At which share of Li replaced by Na does the lattice parameter c of Li2TaNbO6 (Amm2) reach 7.63 Å, within 0.04 Å? I answer this with PBE calculations in VASP. Runs are possible at 0, 25, 50, 75 and 100 %, and at no settings outside this list.

The first run, at 100 %, gives 8.34 Å. Because the first run, at the end of the range, gave a value that was too high, I could only move in one direction. I chose 50 % and obtained 7.93 Å.

Drawing a straight line through the last two points, I expect the target at about 13 %. The run at 25 %, the nearest setting, gives 7.73 Å. The change helped but not enough. Going on to 0 %, I get 7.63 Å. With that, the target is met and no further runs are needed.